Worked example: the pressure at which Ta2Nb2VN5 (Imm2) reaches a given lattice parameter c

Worked exercise: using PET-OMAD-S in UPET, determine the pressure for which the lattice parameter c of Ta2Nb2VN5 (Imm2) equals 15.38 Å to within 0.01 Å. Only the settings 0, 2, 4 and 6 GPa can be computed. Intermediate values are not available.

At 0 GPa the calculation gives 15.45 Å. Our value is too high at this stage. Since pressure usually shortens the lattice parameters, the next setting to try is 2 GPa, and it gives 15.42 Å. A linear estimate from the last two runs puts the target at roughly 4.7 GPa. The nearest setting we can use is 4 GPa, and there the result is 15.38 Å. This is within the tolerance, so the search stops here.